**Tuning the volume per atom of Hf3Ti2N5 (C2/m) by biaxial strain in the (100) plane**

At which biaxial strain in the (100) plane does Hf3Ti2N5 (C2/m) reach a volume per atom of 10.600 Å³, within 0.020 Å³? We determine this by PET-OMAD-S calculations with UPET. In this protocol, the allowed settings are fixed to -1.5, -0.75, 0, +0.75 and +1.5 %. Intermediate settings cannot be run.

We start at +1.5 % and obtain 10.807 Å³. Known from physics: stretching a crystal usually gives it more volume. With the current value too high, the search moves to +0.75 % and obtains 10.705 Å³.

From a linear estimate through the two most recent runs, the target should lie at about -0.02 %. The next run is at 0 %, the nearest available setting, and gives 10.607 Å³. The result is within the tolerance, which completes the search. In total we made three runs.